**Setting the in-plane stress of Li2O (antifluorite) by biaxial strain in the (001) plane**

The aim here is to find the biaxial strain in the (001) plane at which Li2O (antifluorite) has an in-plane stress of -2.45 GPa, give or take 0.40 GPa. Each run uses rigid-ion Morse in LAMMPS 22 Jul 2025. Runs can be done only at -2, -1, +1 and +2 %, and at no other settings.

The search opens with a run at -2 %. The result is -3.53 GPa.
The current value is too low. It is known that more stretching needs more tensile stress, so +1 % is the sensible next setting. It gives 1.66 GPa.
The last two runs, joined by a straight line, suggest about -1.4 %. At -1 %, the nearest setting on offer, the result is -1.73 GPa.
The target of -2.45 GPa lies between what -2 % and -1 % give, and those two are neighbours, so no setting remains to try. Neither result is within tolerance. The best available is -1 % with -1.73 GPa, and linear interpolation suggests about -1.4 %.